Which pressure gives Mg2GeO4 (spinel) the right density

So, for Mg2GeO4 (spinel): which pressure brings its density to 4.353 g/cm³, to within 0.010 g/cm³? We'll work it out with PET-OMat-S, using UPET. Keep in mind that the choices are 0, 3, 6 and 9 GPa. We can't do a run at any other setting.

The first run, at 0 GPa, gives 4.231 g/cm³. We know that pressure raises the density. With the current value too low, the sensible next step is 3 GPa, and that gives 4.309 g/cm³.

A straight line through the last two runs hits the target at about 4.7 GPa. The nearest setting we can use is 6 GPa, which gives 4.381 g/cm³. No available setting hits the target. The results for 3 GPa and 6 GPa, which are next to each other, lie on either side of 4.353 g/cm³, but both fall outside the tolerance. The closest is 6 GPa, with 4.381 g/cm³. Linear interpolation between them gives about 4.8 GPa.